# Tuning the volume per atom of TaN (P-62m) through the pressure

At which pressure does the volume per atom of TaN (P-62m) reach 11.214 Å³, to within 0.010 Å³? Calculations with PBEsol in the unnamed plane-wave code answer the question. The available runs cover 0, 3, 6 and 9 GPa and nothing in between.

At 3 GPa, the first calculation yields 11.112 Å³.

So far the result is too low, and pressure lowers the volume per atom. That points the search toward 0 GPa, where the value becomes 11.212 Å³.

The value meets the target of 11.214 Å³ within the tolerance. The search is complete after two runs.